**Which of the crystals of space group P3m1 has the wanted mean nearest-neighbour distance**

The task is to find which of 12 crystals of space group P3m1 has a mean nearest-neighbour distance of 2.1258 Å, within 0.0400 Å. The mean nearest-neighbour distance is calculated for one candidate at a time with PBE in VASP 6.6.1. The following table gives the known mean atomic mass of each candidate.

| candidate | mean atomic mass (u) |
|---|---|
| Zr3Si5C8 | 31.89 |
| ZrNbSi | 70.74 |
| Mn2Zn2Te3Se | 87.80 |
| WSiN2 | 59.98 |
| GaIn2Bi3 | 154.38 |
| Ti2NbCN2 | 38.11 |
| CoNi2Ir3Si3 | 93.03 |
| SrLiLaNb3O9 | 43.75 |
| HfC | 95.25 |
| TaW2Mo3C6 | 75.71 |
| YAlGa4N6 | 39.90 |
| ZnCd2TeSe2 | 95.96 |

In earlier results for crystals of space group P3m1, the mean nearest-neighbour distance has mostly been larger where the mean atomic mass is higher, so the mean atomic mass serves as a guide for picking candidates.

1. For the first candidate, GaIn2Bi3, the calculation gives 2.8833 Å.
2. The result is above the target. We move to a crystal with a lower mean atomic mass, TaW2Mo3C6 at 75.71 u, and obtain 2.2008 Å.
3. The linear estimate from the last two results is a mean atomic mass of about 67.06 u. We take ZrNbSi, the nearest candidate left with 70.74 u, and obtain 2.5836 Å.
4. The result for ZrNbSi moved away from the target, against the rule of thumb, so the mean atomic mass is not all that counts. The search goes on. Since the value is too high, we pick Zr3Si5C8, whose mean atomic mass is lower at 31.89 u. The calculation gives 1.9544 Å.
5. Fitting a straight line to the last two results places the target at a mean atomic mass of about 42.47 u. SrLiLaNb3O9, at 43.75 u, is the closest of those left, and its result is 2.1215 Å.

Its result is within the tolerance, so the search stops here with this crystal as the answer.